## Matching a set minimum direct gap for VGaS4 (Cmcm) by varying the biaxial strain in the (001) plane

To find the biaxial strain in the (001) plane giving VGaS4 (Cmcm) a minimum direct gap of 0.64 eV (tolerance 0.01 eV), a series of PBEsol calculations was carried out in GPAW. Calculations are available only at -1.6, -0.8, 0, +0.8 and +1.6 %.

The search begins at 0 %, which gives 0.55 eV.
The result falls short of the target, and a second point is needed to see which way to go. At +0.8 % the value is 0.61 eV.
The change was in the right direction but insufficient. At +1.6 %, further along, the result is 0.64 eV.
As this is within the tolerance around the target, the search ends.